We search 11 crystals that contain nitrogen for a band gap of 4.39 eV, within 0.10 eV, running GLLB-SC in GPAW 26.7.0 for one candidate at a time. These calculations start from structures that had already been relaxed with r2SCAN+rVV10.

Below, each candidate appears with its mean atomic mass, which is already known.

```
candidate  structure  mean atomic mass (u)
AlBN2           Amm2                 16.45
AlN         P6_3/mmc                 20.49
GaB2N3          Amm2                 22.23
BN             P-6m2                 12.41
Ga5BN6         P-62m                 36.96
AlN            P-6m2                 20.49
BN          P6_3/mmc                 12.41
GaN         P6_3/mmc                 41.87
GaBN2          P-62m                 27.14
BN              Fmm2                 12.41
AlB2N3          C2/m                 15.10
```

Earlier results for crystals that contain nitrogen show that those with a higher mean atomic mass mostly have a smaller band gap. We use this to guide the choice.

The calculation for BN (P6_3/mmc), our first candidate, gives a band gap of 6.37 eV. The value is above the target. A higher mean atomic mass is therefore sought, and GaBN2 (P-62m) (27.14 u) is calculated next, giving 4.88 eV. That result is too high, so a crystal with a higher mean atomic mass comes next: Ga5BN6, whose mean atomic mass is 36.96 u. It gives 3.41 eV. The search ends here without a match. Going by the results so far and the rule that guided the search, the crystal we want should have a mean atomic mass between 27.14 u and 36.96 u, but none of the untried candidates falls in that range. The closest result came from GaBN2 (P-62m), at 4.88 eV.